The question for Mg2Zn3O5 (Imm2) is at which share of Zn replaced by Cd its density reaches 4.93 g/cm³, within 0.04 g/cm³. We are answering it with PBEsol calculations in Quantum ESPRESSO 7.5. For now, the set of settings we can run is limited to 0, 33.3, 66.7 and 100 %.

At 66.7 %, the starting point, the result is 5.18 g/cm³.
Since the value is too high and one run can't show the direction, we checked 100 % as well, which gives 5.40 g/cm³.
From the last two points, a straight line hits the target at roughly 29 %. The closest setting on offer is 33.3 %, with a result of 4.91 g/cm³.
This is close enough to the target of 4.93 g/cm³, and we stop after three runs.